**Tuning the lattice parameter a of Ca2LiLaTi4O12 (I4/mmm) by pressure**

The question is at which pressure the lattice parameter a of Ca2LiLaTi4O12 (I4/mmm) reaches 5.3635 Å, to within 0.0060 Å. We answer it by calculation with LDA in VASP 6.6.1. It is worth stating the constraint explicitly: the only settings available for runs are 0, 4, 8 and 16 GPa.

The first calculation is done at 0 GPa. It gives 5.3974 Å. The value so far is too high. Since pressure usually shortens the lattice parameters, the next setting should lie on the side this indicates, and so we take 4 GPa, which gives 5.3635 Å. That lies within the tolerance of the target, so the search ends here.